**Searching crystals that contain barium for a given minimum direct gap**

Take 8 crystals that contain barium. We're looking for a minimum direct gap of 0.6 eV, to within 0.1 eV. We compute one candidate at a time, with LDA in SIESTA. We already know the formation energy of each candidate from earlier calculations. Here they are.

| candidate | formation energy (eV/atom) |
|---|---|
| BaZr2SnO6 (Pmm2) | -3.401 |
| BaZr2PbO6 (Amm2) | -3.346 |
| Ba3P2O8 (R-3m) | -3.314 |
| BaSrH4 (P4/mmm) | -0.713 |
| Ba3Ta2SnO9 (P-3m1) | -3.202 |
| BaZnSO (Cmcm) | -2.140 |
| Ba3SO2 (I4/mmm) | -2.635 |
| BaSrZr2O6 (Amm2) | -3.793 |

We look at earlier results for crystals that contain barium. Those with a higher formation energy mostly show a smaller minimum direct gap. So we choose with that in mind.

First candidate: Ba3P2O8. Result: 5.4 eV.

Above target. Next is BaSrH4, whose formation energy is higher, at -0.713 eV/atom. We get 0.6 eV.

Target met. BaSrH4 gives 0.6 eV, after two runs in total.